## Selecting from crystals of space group Pm-3m by maximum zone-centre phonon frequency without LO shift

Goal: among 9 crystals of space group Pm-3m, find one with a maximum zone-centre phonon frequency without LO shift of 431.4 cm⁻¹ within 10.0 cm⁻¹. Each candidate is calculated in turn with vdW-DF-C09 using SIESTA.

For guidance, the known mean atomic mass of each candidate appears in the following table.

| candidate | mean atomic mass (u) |
|---|---|
| SrB6 | 21.8 |
| MgSc3O | 35.0 |
| Sr3SiO | 61.4 |
| Ti3NiSi8 | 35.6 |
| Sc3CuO | 42.9 |
| Sc3ZnO | 43.2 |
| Ti3NbN4 | 36.6 |
| NiRu3Si8 | 48.9 |
| Ca3SbAs | 63.4 |

The choice is guided by earlier results for crystals of space group Pm-3m: where the mean atomic mass is higher, the maximum zone-centre phonon frequency without LO shift is mostly lower. The first candidate is Ti3NiSi8, and its maximum zone-centre phonon frequency without LO shift comes out as 419.9 cm⁻¹. Since the result falls short of the target, MgSc3O follows, with a lower mean atomic mass of 35.0 u, and yields 427.3 cm⁻¹. That matches the target of 431.4 cm⁻¹, so this is the crystal the search was looking for. Total: two runs.